Using SevenNet-l3i5 in SevenNet, we look for the pressure at which Y2Br3N (Ibam) has a lattice parameter b of 13.3004 Å, give or take 0.0100 Å. Calculations are only available at the following settings: 0, 1.5, 3 and 4.5 GPa.

The first run, at 0 GPa, gives 13.5142 Å.

So far the result is too high. We know that pressure usually shortens the lattice parameters, and that points the search toward 1.5 GPa. The run with 1.5 GPa gave 13.4000 Å.

Following a straight line through the last two runs, the target falls at about 2.8 GPa. So the next run is at 3 GPa, the nearest available setting, giving 13.3032 Å.

This is close enough to the target of 13.3004 Å, and the search ends after three runs.